Setting the minimum direct gap of Li2TaNbO6 (C2) by adjusting the strain along [001] under uniaxial stress

The question here is at which strain along [001] under uniaxial stress the minimum direct gap of Li2TaNbO6 (C2) reaches 4.341 eV, to within 0.010 eV. We answer it with rSCAN calculations in VASP 6.6.1. For the structures, we used geometries relaxed with PBEsol. We can run calculations at 0, +1, +2 and +3 % and at no other settings.

At 0 %, the first value obtained is 4.206 eV.

The first run used the setting at one end of the range, and its value came out too low. That leaves only the settings on one side, so +2 % is tried next. It gives 4.344 eV.

That is within the tolerance, and the search is complete.

If we interpolate between the runs, exactly 4.341 eV corresponds to about +1.96 %.